Pressure needed for the target mean nearest-neighbour distance of Y2GaInS6 (P-6m2)

Goal: the pressure at which the mean nearest-neighbour distance of Y2GaInS6 (P-6m2) reaches 2.514 Å, within 0.003 Å. Calculations with PET-MAD-S 1.6 in UPET 0.3.1 answer this. The available settings are limited to 0, 1.5, 3, 4.5 and 6 GPa.

Run 1 at 0 GPa gives 2.529 Å. So far the result is too high, and pressure usually brings the atoms closer together. The search therefore moves to 3 GPa, giving 2.498 Å. The last two runs, joined by a straight line, point to about 1.5 GPa. The nearest setting available is 1.5 GPa, which gives 2.513 Å. That lies within tolerance of the target of 2.514 Å. The search ends after three runs.

Summary of all runs so far, in the order they were made:

```
pressure (GPa)  mean nearest-neighbour distance (Å)
0                                             2.529
3                                             2.498
1.5                                           2.513
```